Calculations with r2SCAN in GPAW, carried out for one candidate at a time, are used to find which of 12 crystals of three elements has a maximum zone-centre phonon frequency without LO shift of 392.3 cm⁻¹ within 10.0 cm⁻¹.

The mean nearest-neighbour distance of every candidate is known from earlier calculations and is given in the following table.

| candidate | structure | mean nearest-neighbour distance (Å) |
|---|---|---|
| Li2CrSe2 | P-4m2 | 2.5573 |
| NiIrSi4 | P4/mmm | 2.3723 |
| Cs2BrCl | Heusler | 3.6708 |
| Hg2TeS | P6_3mc | 2.6447 |
| CuAu2Sn | Heusler | 2.8513 |
| AlGaAu | half-Heusler | 2.6145 |
| LiAgTe | half-Heusler | 2.8171 |
| LiMgSb | half-Heusler | 2.7447 |
| NaZnP | half-Heusler | 2.6319 |
| RbZn4As3 | P4/mmm | 2.6505 |
| Ga2InAs3 | P3m1 | 2.4978 |
| Li2AlRh | F-43m | 2.5874 |

Earlier calculations on crystals of three elements indicate that mean nearest-neighbour distance and maximum zone-centre phonon frequency without LO shift mostly move in opposite directions: a larger mean nearest-neighbour distance usually accompanies a lower maximum zone-centre phonon frequency without LO shift. The candidates are chosen accordingly. For the first candidate, AlGaAu, the calculation gives 233.3 cm⁻¹. The value lies below the target. The search therefore moves to NiIrSi4, with a smaller mean nearest-neighbour distance of 2.3723 Å, and obtains 427.7 cm⁻¹. By a linear estimate, the target corresponds to a mean nearest-neighbour distance of about 2.4164 Å. Ga2InAs3, whose mean nearest-neighbour distance of 2.4978 Å is nearest among the remaining candidates, yields 263.8 cm⁻¹. The search ended without a match. The results so far and the rule that guided the search place the wanted crystal at a mean nearest-neighbour distance between 2.3723 Å and 2.4978 Å, but none of the untried candidates lies in that range. The closest result was that of NiIrSi4, at 427.7 cm⁻¹.